Screening of crystals that contain phosphorus for a chosen density

Which of 9 crystals that contain phosphorus has a density of 4.1 g/cm³, within 0.2 g/cm³? We calculate density for one candidate at a time, at the PBEsol level with GPAW. The mean atomic mass of each candidate is already known and listed below.

```
candidate  structure  mean atomic mass (u)
AlGeP           P3m1                    44
BaNaCePO6      F-43m                    43
InPO4       I4_1/amd                    35
NaPN2          I-42d                    20
Cu3BiP          Pmm2                    86
HgP4        P4_12_12                    65
TaVP2         P4/mmm                    73
Al2AsP         P-4m2                    40
TaNb3P4         Pmmm                    73
```

The choice of candidates relies on a trend from earlier results for crystals that contain phosphorus: a higher mean atomic mass mostly goes with a higher density.

1. For Cu3BiP, the first candidate, the calculated density is 8.1 g/cm³.
2. Since the value is too high, AlGeP is tried next, having a lower mean atomic mass of 44 u. It yields 3.4 g/cm³.
3. A higher mean atomic mass is needed, and HgP4 (65 u) is calculated next, returning 5.3 g/cm³.

The search concluded without a match. Based on the results obtained and the rule guiding the selection, the desired crystal should have a mean atomic mass between 44 u and 65 u, yet none of the remaining untried candidates falls within this range. The closest computed value, 3.4 g/cm³, was found for AlGeP.